# A search over share of Li replaced by Na for a chosen band gap of LiH2ClO (Cmcm)

To find the share of Li replaced by Na at which LiH2ClO (Cmcm) had a band gap of 4.992 eV, within 0.020 eV, a series of PBE calculations was run in the unnamed code. Only the settings 0, 25, 50, 75 and 100 % were available for the runs.

Starting at 25 %, the first result was 5.173 eV. The value lay above the target, but one run did not indicate the direction of change. A second run at 75 % gave 5.049 eV. A straight line through the last two runs reached the target at about 98 %. The nearest available setting was 100 %, which gave 4.979 eV. That value was close enough to 4.992 eV, and no further runs were made. In total the search took three runs.